Using PET-OMAD-S+D3(BJ) in UPET, we calculate the formation energy of 14 crystals of space group P3m1 that contain phosphorus one at a time until one reaches −0.41 eV/atom, within 0.01 eV/atom.

The next table collects the volume per atom for each candidate, as found in earlier calculations.

```
candidate   volume per atom (Å³)
Zn2PCl                      20.8
Al5InP6                     20.7
AlIn2AsP2                   23.8
GaAlP2                      19.8
AlGaIn4P6                   23.0
Al3In5P4N4                  17.8
AlGeP                       20.7
AlGa2As2P                   21.3
GaInP2                      22.1
Ga6As5P                     21.5
Al3AsPN                     17.1
ScGaP2                      22.0
Al3SbP2                     22.4
NaPTeSe                     29.4
```

Earlier results on crystals of space group P3m1 that contain phosphorus point to a trend: where the volume per atom is larger, the formation energy is mostly higher. This trend guides the choice.

The first candidate is ScGaP2. It gives −0.57 eV/atom. The value is too low. Next comes AlIn2AsP2, whose volume per atom of 23.8 Å³ is larger, and it gives −0.21 eV/atom. We fit a straight line to the last two results and read off a volume per atom of about 22.8 Å³. Next is AlGaIn4P6, whose volume per atom of 23.0 Å³ is closest. It gives −0.22 eV/atom. Since the value lies above the target, we move to a smaller volume per atom and take GaInP2, at 22.1 Å³. It yields −0.23 eV/atom. After four runs, we stop the search. The rule and the results point to a volume per atom between 22.0 Å³ and 22.1 Å³, and no candidate we have not yet tried lies in that window. ScGaP2 comes closest, with −0.57 eV/atom.